**Screening crystals that contain lanthanum for a target volume per atom**

Calculations with MACE-MPA-0+D3(BJ) in MACE are run on one candidate at a time to find which of 12 crystals that contain lanthanum has a volume per atom of 13.768 Å³, within 0.200 Å³. Known values of mean atomic mass for all candidates are as follows.

\begin{tabular}{lrr}
\hline
candidate & structure & mean atomic mass (u) \\
\hline
LaHfNO2 & Pmma & 72.7 \\
La2ScAlO6 & R-3 & 44.6 \\
La2Se2O & Pnma & 90.4 \\
LaYScAlO6 & I-4 & 39.6 \\
KLaZrSnO6 & P-42c & 48.4 \\
LaNbO4 & C2/c & 49.3 \\
LaScNb2O8 & C2 & 41.5 \\
LaTaPb2O6 & R-3 & 83.0 \\
La2TiPbO6 & R-3 & 62.9 \\
LaScAl2O6 & P-3m1 & 33.4 \\
CsLaZrHfO6 & Amm2 & 63.8 \\
LaYSc2O6 & P-3m1 & 41.4 \\
\hline
\end{tabular}

Earlier results for crystals that contain lanthanum show that those with a higher mean atomic mass mostly have a larger volume per atom, which guides the choice.

1. A first calculation, for LaScNb2O8, gives 12.550 Å³.
2. The last result is too low, so a crystal with a higher mean atomic mass comes next: KLaZrSnO6, at 48.4 u. It gives 13.697 Å³.

Close enough to 13.768 Å³, so this crystal is the one looked for.